# Protocol: the pressure needed for a target mean nearest-neighbour distance of Cr (bcc)

The question is at which pressure the mean nearest-neighbour distance of Cr (bcc) reaches 2.433 Å, within 0.001 Å. I answer it with r2SCAN calculations in VASP. The set of settings I can compute is fixed to 0, 3, 6 and 9 GPa, and no other setting can be checked.

I begin with a run at 0 GPa and obtain 2.441 Å.

The result so far is too high. Since pressure usually brings the atoms closer together, I move to 3 GPa, which gives 2.433 Å. The run at 3 GPa, with 2.433 Å, meets the target of 2.433 Å. The search is finished after two runs.